The aim was to find the share of Ti replaced by Cd that brings the lattice parameter a of YTi2Si2 (P-3m1) to 4.059 Å, within a tolerance of 0.010 Å, on the basis of PBEsol calculations carried out in the unnamed code. Runs can be carried out only at 0, 16.7, 50, 83.3 and 100 %, with no intermediate settings.

The search starts at 50 % with a result of 4.206 Å. The result lies above the target. Because the direction of change is not yet known, a second run at 0 % was performed, which gives 4.065 Å. The result lies close enough to 4.059 Å to fall within the tolerance, and no further runs are needed.